### Search among crystals of space group I-42m for a chosen density of states near the Fermi level

Question: which of 9 crystals of space group I-42m has a density of states near the Fermi level of 0.44 states/eV per atom, within 0.01 states/eV per atom? Method: PBE in the unnamed code, one candidate per run.

Each candidate is listed below with its mean atomic mass, which is already known.

| candidate | mean atomic mass (u) |
|---|---|
| AlFe6AsN2 | 46.50 |
| SrCaRu2O6 | 42.58 |
| SrNb2PbO6 | 57.66 |
| NiPb3P4 | 100.52 |
| SrRu2PbO6 | 59.30 |
| BaSrRu2O6 | 52.31 |
| Cu3SbSe4 | 78.54 |
| FeCu2GeS4 | 47.98 |
| AlFe6PN2 | 42.10 |

Earlier data on crystals of space group I-42m link the mean atomic mass to the density of states near the Fermi level. A higher mean atomic mass there mostly means a lower density of states near the Fermi level. This directs the search.

The first candidate is SrNb2PbO6. Its density of states near the Fermi level comes out at 0.33 states/eV per atom.

The value falls short. Moving to a lower mean atomic mass, the next candidate is AlFe6PN2 (42.10 u). It gives 0.64 states/eV per atom.

A linear estimate from the last two results gives a mean atomic mass of about 52.14 u. The closest remaining candidate is BaSrRu2O6, at 52.31 u. The result is 0.44 states/eV per atom.

This crystal is the match. The search took three runs.